The task was to find the pressure at which the lattice parameter a of CuAu (P4/mmm) reached 2.812 Å, within 0.001 Å. This was answered with calculations using WC in Quantum ESPRESSO 7.5. Runs could be carried out only at 0, 1.5, 3, 4.5 and 6 GPa.

A first run was made at 3 GPa. It gave 2.822 Å. The result was too high, and it is known that pressure usually shortens the lattice parameters. The search therefore moved to 6 GPa, which gave 2.810 Å. Because the runs at 3 GPa and 6 GPa lay on either side of the target, the calculation was repeated at 4.5 GPa, between them, giving 2.815 Å. The target of 2.812 Å lay between the results for 4.5 GPa and 6 GPa, but neither came within the tolerance. The closest was 6 GPa, with 2.810 Å. A straight line between the two results reached the target at about 5.4 GPa.

Below, the runs are listed in the order they were made.

```
pressure (GPa)	a (Å)
3	2.822
6	2.810
4.5	2.815
```